# Finding the share of K replaced by Na at which KInTe2 (I4/mcm) reaches a target density

Which share of K replaced by Na gives KInTe2 (I4/mcm) a density of 5.17 g/cm³, within 0.02 g/cm³? Runs with PBEsol in VASP are carried out until this is settled. Only the settings 0, 25, 50, 75 and 100 % can be used in the calculations.

The first run, at 100 %, gives 5.42 g/cm³. An initial value above the target, obtained at the limit of the range, left settings on only one side to try. Next was 50 %: 5.25 g/cm³. A straight line through the last two runs reaches the target at about 26 %. The nearest available setting is 25 %, which gives 5.18 g/cm³. With this value the target of 5.17 g/cm³ is met within the tolerance, and the search is finished.

A complete list of the runs, given in the order in which they were performed, appears in the table below.

| share replaced (%) | density (g/cm³) |
|---|---|
| 100 | 5.42 |
| 50 | 5.25 |
| 25 | 5.18 |